Which of 12 crystals of space group Cm that contain boron has a formation energy of -0.305 eV/atom, within 0.040 eV/atom? The formation energy is calculated for one candidate at a time with PBEsol in GPAW 26.7.0.

Earlier calculations give the following mean nearest-neighbour distances for the candidates.

| candidate | mean nearest-neighbour distance (Å) |
|---|---|
| Al2B3As5 | 2.152 |
| GeB12C2 | 1.655 |
| AlInB3N5 | 1.663 |
| Al3B2SbAs4 | 2.272 |
| Al3InB2N6 | 1.667 |
| FeCo2NiB2 | 2.107 |
| Al2B3P5 | 2.051 |
| Ga3B3Sb4As2 | 2.281 |
| Al2B3As3P2 | 2.104 |
| InB5As6 | 2.111 |
| ScAl3B2N6 | 1.678 |
| B2SbAs | 2.116 |

The choice is guided by earlier results for crystals of space group Cm that contain boron, in which the formation energy is mostly higher where the mean nearest-neighbour distance is larger. Al2B3As3P2 is taken first and gives -0.104 eV/atom. The value is too high. Al2B3P5 is calculated next, because its mean nearest-neighbour distance of 2.051 Å is smaller. The result is -0.284 eV/atom. This meets the target of -0.305 eV/atom within the tolerance, so the crystal is the one looked for.